## Tuning the mean nearest-neighbour distance of Al2Pd (antifluorite) through the thickness of a film with (311) faces

The task is to find the thickness of a film with (311) faces at which Al2Pd (antifluorite) has a mean nearest-neighbour distance of 2.484 Å, within 0.003 Å. Calculations with r2SCAN, run in VASP, provide the answer. The available runs cover 3.6, 5.3, 7.1 and 8.9 Å and nothing in between.

At 5.3 Å, the first calculation yields 2.476 Å.

The value is below the target. One point gives no direction, so we try 8.9 Å next and get 2.497 Å.

Between 5.3 Å and 8.9 Å the value should pass the target, so 7.1 Å is the next choice. The result is 2.485 Å.

This lies close enough to the target to end the search.